Selection by maximum zone-centre phonon frequency without LO shift among crystals that contain phosphorus

Target for this search: a maximum zone-centre phonon frequency without LO shift of 397.4 cm⁻¹, within 10.0 cm⁻¹, among 10 crystals that contain phosphorus. The candidates are calculated one by one with PBEsol in VASP 6.6.1. For each candidate, the bulk modulus is available from earlier work and is summarised here.

```
candidate            bulk modulus (GPa)
GaInBiP (Pmm2)                    51.41
Ca3PCl3 (Pm-3m)                   43.64
In3CuP2Te2 (P-4m2)                57.74
BaAuP (P6_3/mmc)                  67.56
Ga2CuPS2 (I-4m2)                  86.08
ScPO4 (I4_1/amd)                 166.89
VFeP (half-Heusler)              235.23
Al4SbAsP2 (Pmm2)                  72.98
AlIn2P3 (I-4m2)                   73.16
Ga2PN (P3m1)                     111.41
```

Among crystals that contain phosphorus, a higher bulk modulus has in earlier results mostly gone with a higher maximum zone-centre phonon frequency without LO shift, and the selection is made accordingly.

The first calculation, for In3CuP2Te2, yielded 303.6 cm⁻¹. The value lies below the target. The next calculation was for AlIn2P3, which has a higher bulk modulus (73.16 GPa), and the result was 405.5 cm⁻¹. The result matches the target of 397.4 cm⁻¹, so this is the crystal that was looked for. The search took two runs.